At which thickness of a film with (10-10) faces does the density of states near the Fermi level of Al3NiCu2 (P-3m1) reach 0.466 states/eV per atom, within 0.010 states/eV per atom? This is answered with PBEsol calculations in GPAW. The available settings are limited to 3.6, 7.1, 10.7 and 14.3 Å.

At 14.3 Å the result is 0.263 states/eV per atom. The first run used the setting at one end of the range, and its value came out too low. That leaves only the settings on one side, so 10.7 Å is tried next. It gives 0.294 states/eV per atom.

The step was in the right direction but too small. At 7.1 Å, further along, the result is 0.361 states/eV per atom. Right direction, too short a step. The next run, at 3.6 Å, gives 0.470 states/eV per atom. The result lies within tolerance. Total: four runs.